Matching a desired mean nearest-neighbour distance within a set of crystals that contain oxygen

This search goes through 11 crystals that contain oxygen to find one with a mean nearest-neighbour distance of 1.9621 Å within 0.0100 Å. The calculations use PET-OMat-S in UPET, one crystal at a time.

To guide the choice, the table below gives the known mean atomic mass of every candidate.

```json
[
  {"candidate": "Ba2CoWO6 (Fm-3m)", "mean atomic mass (u)": 61},
  {"candidate": "HfTiO4 (P2_12_12)", "mean atomic mass (u)": 48},
  {"candidate": "Li8CrO6 (R-3)", "mean atomic mass (u)": 14},
  {"candidate": "GeSnO4 (Cmmm)", "mean atomic mass (u)": 43},
  {"candidate": "NaH2ClO (Cmcm)", "mean atomic mass (u)": 15},
  {"candidate": "MnIn2O4 (spinel)", "mean atomic mass (u)": 50},
  {"candidate": "TaIr2RuO8 (Cmm2)", "mean atomic mass (u)": 66},
  {"candidate": "MoPbO4 (Cmmm)", "mean atomic mass (u)": 61},
  {"candidate": "WGeO4 (P4/mmm)", "mean atomic mass (u)": 53},
  {"candidate": "La2CoSnO6 (Fm-3m)", "mean atomic mass (u)": 55},
  {"candidate": "AlRuBi2O6 (Pmm2)", "mean atomic mass (u)": 64}
]
```

Since earlier results for crystals that contain oxygen show that a higher mean atomic mass mostly goes with a larger mean nearest-neighbour distance, the mean atomic mass serves as a guide in this search.

A first calculation, for AlRuBi2O6, yields 2.0040 Å. To bring the value down, we go to a lower mean atomic mass. The candidate Ba2CoWO6, at 61 u, gives 2.1705 Å. Against expectation, the result for Ba2CoWO6 is further off. The mean atomic mass is only a rough guide, and the search proceeds. Since the value is too high, the next candidate is GeSnO4, with a lower mean atomic mass of 43 u. Its result is 1.9528 Å. It matches the target of 1.9621 Å within the tolerance, and the search stops after three runs.